# Adjusting pressure to reach a target density in GeSb2S4 (R3m)

This section finds the pressure at which the density of GeSb2S4 (R3m) comes to 4.56 g/cm³, within 0.03 g/cm³, using calculations with rVV10 in the unnamed plane-wave code. Calculations are available only at 0, 1.5, 3 and 6 GPa.

Starting at 6 GPa, the result is 4.86 g/cm³. The value found up to this point is too high. Pressure raises the density, so the search moves to 1.5 GPa, where the result is 4.50 g/cm³.

The results at 1.5 GPa and 6 GPa bracket the target. The next setting, 3 GPa, lies between them and gives 4.64 g/cm³. Since 1.5 GPa and 3 GPa are neighbouring settings whose results bracket the target of 4.56 g/cm³, and neither is within the tolerance, no setting fits. The best available is 1.5 GPa, giving 4.50 g/cm³. Joining the two results by a straight line suggests about 2.1 GPa.

The runs are listed here in the order in which they were made.

| pressure (GPa) | density (g/cm³) |
|---|---|
| 6 | 4.86 |
| 1.5 | 4.50 |
| 3 | 4.64 |